# Thickness of a film with (111) faces required for a given electron affinity of K2S (antifluorite)

The thickness of a film with (111) faces is sought at which K2S (antifluorite) has an electron affinity of 0.89 eV, with a tolerance of 0.01 eV. Calculations with r2SCAN in VASP decide the question. Only the settings 4.3, 8.6, 12.9 and 17.2 Å can be computed.

The search begins at 17.2 Å, where the value obtained is 0.76 eV. With 12.9 Å, the next run gives 0.78 eV. This setting was chosen because the first run, made at the outermost available setting, gave a value below the target, which leaves settings on one side only. The previous step did not go far enough, so the setting is moved on in the same direction, to 8.6 Å. This gives 0.81 eV. Right direction, insufficient step. Next run at 4.3 Å: 0.89 eV. The deviation from 0.89 eV is within the tolerance. The search is complete after four runs.